## A target Young's modulus among crystals of space group P2/m that contain molybdenum

The task is to find, among 13 crystals of space group P2/m that contain molybdenum, a crystal whose Young's modulus is 103.0 GPa to within 9.0 GPa. Candidates are computed one by one with SevenNet-l3i5 in SevenNet. The mean nearest-neighbour distance of each candidate is known from earlier calculations and is listed below.

| candidate | mean nearest-neighbour distance (Å) |
|---|---|
| TiMo3 | 2.69 |
| WMo3 | 2.74 |
| HfV2MoN4 | 2.14 |
| NbWMo2 | 2.73 |
| HfTiMo2 | 2.74 |
| TiMo3N4 | 2.16 |
| ReMoC2S2 | 2.17 |
| NiMo | 2.62 |
| NbMoTe2Se2 | 2.65 |
| HfWMo2N4 | 2.20 |
| Cr2FeCoMo2B4 | 2.08 |
| TaNbMo2 | 2.77 |
| NbMo3 | 2.71 |

For crystals of space group P2/m that contain molybdenum, previous results suggest that the Young's modulus is mostly lower where the mean nearest-neighbour distance is larger. The choice is guided by this.

For the first candidate, HfTiMo2, the calculation gives 75.4 GPa.

That is too low, so next we take a crystal with a smaller mean nearest-neighbour distance: TiMo3, whose mean nearest-neighbour distance is 2.69 Å. It gives 108.8 GPa.

This is the crystal we were looking for, and the search ends here.